# Strain along [1-100] under uniaxial stress needed for a given effective hole mass in Cs3Bi2Br9 (P-3m1)

Question: at which strain along [1-100] under uniaxial stress does the effective hole mass of Cs3Bi2Br9 (P-3m1) reach 1.19 mₑ, within 0.01 mₑ? Calculations with PBEsol in CP2K 2026.2 answer it. Only the settings 0, +1.5, +3 and +4.5 % are available for runs.

First run: +3 %, giving 1.13 mₑ.
This is too low, and one run does not show which way to go. A second run at +1.5 % gives 1.19 mₑ.
This matches the target of 1.19 mₑ within the tolerance, so the search ends after two runs.